## Identifying a crystal with the required band gap among crystals of space group P31m that contain sulfur

From a set of 10 crystals of space group P31m that contain sulfur, a crystal with a band gap of 1.948 eV is sought, with a tolerance of 0.080 eV. The band gap is computed for one candidate at a time using r2SCAN in VASP.

The table below lists the previously calculated volume per atom for each of the candidates.

```
candidate,volume per atom (Å³)
Zn6Te5S,26.911
MgCd6Hg5Te6S6,30.232
Zn6TeS5,20.901
Cd12Te2SeS9,27.220
MgCd5S6,24.952
Hg6TeS5,27.601
Cd3Te2S,31.713
ZnHg8Te6S3,31.518
Cd6TeS5,26.905
Al2GaAg3S6,18.490
```

Among crystals of space group P31m that contain sulfur, a larger volume per atom has mostly been found together with a smaller band gap in earlier results, and the search is directed accordingly.

1. Starting with Cd6TeS5, the result obtained is 1.395 eV.
2. This is too low, so a crystal with a smaller volume per atom is chosen next: MgCd5S6, with a volume per atom of 24.952 Å³. It gives 1.974 eV.

This crystal is therefore the one sought, and the search ends after two runs.